Task: find the strain along [11-20] under uniaxial stress at which the band gap of CuCSN (P6_3mc) reaches 2.150 eV, within 0.008 eV. We answer this with r2SCAN calculations in VASP 6.6.1. Only the settings -4.5, -3, -1.5 and 0 % can be used for the runs.

The first run is at −1.5 %. It gives 2.127 eV. The value is too low. We do not yet know the direction. A second run at −4.5 % gives 2.048 eV. A straight line through the last two runs reaches the target at about −0.6 %. The nearest available setting is 0 %. It gives 2.168 eV. Settings −1.5 % and 0 % sit next to each other. The target 2.150 eV falls between their results. Neither is close enough. The nearer one is 0 %, with 2.168 eV. Drawing a line between them, we reach the target at about −0.7 %.